Which of 11 crystals of space group R3 has a band gap of 4.1 eV, within 0.2 eV? The band gap is calculated with HSE06 in VASP 6.6.1, one candidate at a time. The atomic positions and cells come from an earlier relaxation with PBE.

Before any calculation, the mean atomic mass of every candidate is at hand:

```
candidate,mean atomic mass (u)
Li2NbBiO6,41.2
Al3GaIn4O12,40.1
BaScAlB2O7,28.6
TaNbCu2O6,49.7
Mg2ZrTiS6,38.0
Mn2BiSbO6,53.7
Ru4Si3Ge,70.1
Mg2SiGeO6,24.5
Ag6WSiO8,61.7
AlBi3O6,75.0
MgCdGe2O6,37.8
```

Earlier results for crystals of space group R3 show a pattern. Those with a higher mean atomic mass mostly have a smaller band gap. That helps steer the search. We start with Li2NbBiO6. The calculation gives 2.6 eV. The result falls short. We turn to a crystal with a lower mean atomic mass: Mg2SiGeO6, at 24.5 u. Its result is 6.2 eV. By a linear estimate, the target sits at a mean atomic mass of about 34.2 u. The best match left is MgCdGe2O6, whose mean atomic mass is 37.8 u. The calculation gives 4.0 eV. The result falls within the tolerance. This is the crystal the search set out to find.